The task is to find, among 9 crystals with the rock-salt structure, a crystal whose effective electron mass is 0.546 mₑ to within 0.010 mₑ. Each candidate is calculated separately using GPAW with SCAN.

Here are the known values of the minimum direct gap for the candidates, taken from earlier calculations.

| candidate | minimum direct gap (eV) |
|---|---|
| InF | 1.1 |
| SrS | 3.4 |
| KF | 6.9 |
| MgS | 4.7 |
| NaBr | 5.0 |
| PbS | 0.6 |
| BaTe | 2.3 |
| PbSe | 0.5 |
| CaS | 3.7 |

For crystals with the rock-salt structure, the effective electron mass is mostly larger where the minimum direct gap is larger, according to earlier results. This guided my choice.

Starting with CaS, I get 0.426 mₑ for the effective electron mass. The value is too low. So the next pick is NaBr, whose minimum direct gap is larger, at 5.0 eV. It gives 0.328 mₑ. For NaBr the value moved the wrong way, contrary to what the rule of thumb suggests. So the minimum direct gap does not decide everything, and I carry on. Since the result is too low, I moved to KF, whose minimum direct gap is larger at 6.9 eV. The result is 0.542 mₑ. This crystal is the one that matches the target of 0.546 mₑ, so the search is complete.